Finding the biaxial strain in the (0001) plane that gives Li3SbS3 (R-3) a desired strain normal to the plane

At which biaxial strain in the (0001) plane does the strain normal to the plane of Li3SbS3 (R-3) come to -0.907 %, within a tolerance of 0.100 %? To answer this, a series of MACE-MPA-0 calculations was run in MACE. Calculations are available only at -2, -1, +1 and +2 %, so the answer can be given only in terms of these settings.

Starting at -1 %, the first run returns 0.495 %. The present value is too high. Given that a crystal that is stretched in a plane usually gets thinner across it, the appropriate step is towards +1 %, and the run at that setting returned -0.500 %.

A straight line through the last two runs reaches the target at about +1.8 %. The nearest available setting is +2 %, which gives -0.967 %. With this value inside the tolerance, the search is complete, having taken three runs in total.